We search 10 films with (010) faces for an ionisation energy of 4.3 eV, with a tolerance of 0.1 eV. Candidates are calculated one by one using PBE in VASP. Before the calculations, each structure was relaxed using PBEsol.

For each candidate the band gap is already known from previous calculations, as shown below.

```
candidate       crystal structure                   film  band gap (eV)
ZrHfO4(010)                     –  7 Å, O at the surface           3.54
TlBiCl4(010)                 Cmmm                 20.2 Å           1.77
GaCuSeS(010)                   Cc                 11.5 Å           1.10
Li2AlGaO4(010)               C2/m                  7.1 Å           2.67
HfTiO4(010)              P2_12_12                  7.6 Å           2.62
ScAlN2(010)                  C2/m                  4.5 Å           0.39
ZnCdSe2(010)                   Cm                 10.3 Å           1.65
AlH3(010)                    Pnnm                 11.0 Å           2.92
TaAlO4(010)                  Pbcn                 16.9 Å           3.32
Ge4SnTe5(010)                  Cm                  8.4 Å           0.50
```

Among films with (010) faces, a larger band gap has mostly gone with a higher ionisation energy in earlier results. The search uses this to choose candidates.

The first candidate is HfTiO4(010). Its ionisation energy comes out as 6.5 eV.

The value is too high. ScAlN2(010), with a smaller band gap of 0.39 eV, comes next and gives 3.8 eV.

This is too low, so the next candidate has a larger band gap: Ge4SnTe5(010), with 0.50 eV. It gives 4.5 eV.

This search ends after three runs with no match for the target of 4.3 eV. By the search rule, the band gap of the wanted crystal should lie between 0.39 eV and 0.50 eV. No candidate left on the list has a band gap there. The best result so far was that of Ge4SnTe5(010), at 4.5 eV.